Task: find the biaxial strain in the (001) plane at which the volume per atom of BaAg2GeS4 (I-42m) reaches 23.35 Å³, within 0.02 Å³. Calculations with PBEsol in GPAW answer this. At 0, +1, +2 and +3 % a run is possible, and at no other setting.

At 0 %, the first result is 22.90 Å³.

Current value: too low. It is known that stretching a crystal usually gives it more volume. Accordingly, +2 % comes next and gives 23.16 Å³.

The last two results, joined by a straight line, point to about +3.5 %. At +3 %, the closest setting, the value is 23.34 Å³.

Close enough to 23.35 Å³. The search stops after three runs.